The task: find the strain along [001] under uniaxial stress at which Ti2Si3Ge (C222) has a mean nearest-neighbour distance of 2.557 Å, within 0.002 Å. We use r2SCAN in VASP 6.6.1 for each run. Only a fixed set of settings can be run: -0.75, 0, +0.75 and +1.5 %.

First run: at 0 %, we get 2.535 Å.

With the value too low, we look to what we know: stretching a crystal usually moves its atoms apart. This points to +1.5 %, which gives 2.558 Å.

That falls within the tolerance. We are done after two runs.